We run the unnamed code with r2SCAN on ZnSe (zinc blende) and change the biaxial strain in the plane normal to [001] until the band gap lands on 1.83 eV, within 0.01 eV. We can only run calculations at 0, +0.5, +1, +1.5, +2, +2.5 and +3 %, so those are the settings we have to work with.

The first run, at 0 %, gives 1.87 eV. Starting at an end of the range, we get a value that is too high. That leaves one direction to search in. +1.5 % comes next and gives 1.74 eV.

If we draw a straight line through the last two points, it reaches the target near +0.46 %. We run the closest available setting, +0.5 %, and get 1.82 eV. Close enough: the result sits within the tolerance, so the search ends here.